At which biaxial strain in the (0001) plane does the density of Ba2LaTaO6 (R-3) come to 7.059 g/cm³, within 0.007 g/cm³? Calculations with PET-OMat-S, run in UPET, are used to answer this. Runs can be performed at the following settings only: -3, -2, -1 and 0 %.

A first run at −2 % gives 7.028 g/cm³. So far the result is too low. It is known that stretching a crystal usually lowers its density. The next setting was therefore −3 %, which gave 7.057 g/cm³. The target of 7.059 g/cm³ is met within the tolerance. The search is complete after two runs.